Setting the density of AuSn8Sb (C222) by biaxial strain in the (001) plane

The aim is the biaxial strain in the (001) plane at which the density of AuSn8Sb (C222) comes to 7.385 g/cm³, within 0.007 g/cm³. The runs use PBE in the unnamed plane-wave code. The accessible settings are limited to 0, +0.75, +1.5 and +2.25 %.

Starting at +2.25 %, the value is 7.286 g/cm³. So far the result is too low. Because stretching a crystal usually lowers its density, the search moves to +1.5 %. The result there is 7.334 g/cm³. A straight line through the last two runs reaches the target at about +0.70 %. The nearest available setting, +0.75 %, gives 7.383 g/cm³. The result lies close enough to 7.385 g/cm³, within the tolerance, and the search is complete.

The complete list of runs, in the sequence they were carried out, is given here.

| strain (%) | density (g/cm³) |
|---|---|
| 2.25 | 7.286 |
| 1.5 | 7.334 |
| 0.75 | 7.383 |